The question was which of 9 crystals of space group I-42d that contain phosphorus had an elastic constant C33 of 73.61 GPa, within 3.00 GPa. I calculated the elastic constant C33 for one candidate at a time with PET-MAD-S 1.6 in UPET 0.3.1.

Values of formation energy for all candidates were available from earlier calculations, as follows:

```
candidate,formation energy (eV/atom)
GePbP2,0.080
CuSiP2,-0.181
BeSnP2,-0.294
SiPbP2,-0.048
SiSnP2,0.062
AgPN2,-0.202
In2AsP,-0.378
GeSnP2,0.171
CdSnP2,-0.182
```

Among crystals of space group I-42d that contain phosphorus, earlier results showed formation energy and elastic constant C33 mostly moving in opposite directions: a higher formation energy usually meant a lower elastic constant C33. This guided the choice.

1. First I calculated GePbP2. Its elastic constant C33 was 42.41 GPa.
2. Since the value was too low, I went for SiSnP2, with a lower formation energy of 0.062 eV/atom. It came out at 49.89 GPa.
3. The result fell short, so the next pick was SiPbP2, which has a lower formation energy (-0.048 eV/atom). That gave 51.82 GPa.
4. The result was below the target, so the next candidate needed a lower formation energy. I chose CuSiP2 (-0.181 eV/atom), which gave 123.15 GPa.

After four runs, I stopped the search with nothing found. The target was 73.61 GPa. The results and the search rule put the wanted formation energy between -0.181 eV/atom and -0.048 eV/atom, and no candidate left untried had a formation energy there. The nearest we got was SiPbP2, with 51.82 GPa.